## Picking one of the crystals of space group Cc by its minimum direct gap

Using PBE0@PBE in GPAW 26.7.0, the minimum direct gap of 14 crystals of space group Cc is calculated one at a time until one comes to 6.3 eV, within 0.2 eV. I should mention that the geometries were relaxed with r2SCAN before these calculations were done.

We already know the mean atomic mass of all the candidates. They are listed here:

| candidate | mean atomic mass (u) |
|---|---|
| Mg2SiGeO6 | 25 |
| AgHgAsTe3 | 128 |
| Ga3As2P | 65 |
| GaAl3N4 | 26 |
| GaAl3As4 | 56 |
| Al3GaP4 | 34 |
| Al3GaSb4 | 80 |
| AlAgSeS | 61 |
| Na4SnO3 | 32 |
| AgHgAsS3 | 80 |
| AlAuSeS | 84 |
| AlGaS3 | 39 |
| SnSiO4 | 35 |
| HfSnO4 | 60 |

What helps here is that, for crystals of space group Cc, earlier results show a higher mean atomic mass mostly going with a smaller minimum direct gap. I picked candidates on that basis.

Starting with GaAl3As4, the result was 2.7 eV.

The result lies below the target. The next candidate was Mg2SiGeO6, with a lower mean atomic mass of 25 u, and it gave 6.3 eV.

That matches the target of 6.3 eV within the tolerance, so this is the crystal I was looking for. It took two runs to find it.